**Finding a target Fermi velocity among crystals of two elements**

This search goes through 13 crystals of two elements to find one with a Fermi velocity of 11.93 ×10⁵ m/s within 0.40 ×10⁵ m/s. Candidates are calculated one by one using PBEsol in VASP 6.6.1.

For each candidate, the volume per atom is known from previous calculations:

```
candidate	volume per atom (Å³)
Fe2N (P-3m1)	9.2
NbCu (P4/mmm)	14.6
AgSn (CsCl type)	21.3
IrW (CsCl type)	15.2
CaTl3 (Cu3Au type)	27.1
NiRu (CsCl type)	11.9
ScGa2 (P6/mmm)	17.1
InP (rock salt)	20.3
FeNi3 (Fm-3m)	10.7
YPt3 (Cu3Au type)	16.8
Al3Ag (I4/mmm)	16.4
Ir2Sb (antifluorite)	18.0
TaCo (WC type)	14.1
```

We can use a trend from earlier results here. For crystals of two elements, those with a larger volume per atom mostly also have a higher Fermi velocity. The first candidate is FeNi3, and its Fermi velocity comes out as 2.55 ×10⁵ m/s. We are below the target. The next crystal, AgSn, has a larger volume per atom (21.3 Å³) and gives 12.12 ×10⁵ m/s. This is the crystal we were looking for, so the search stops here.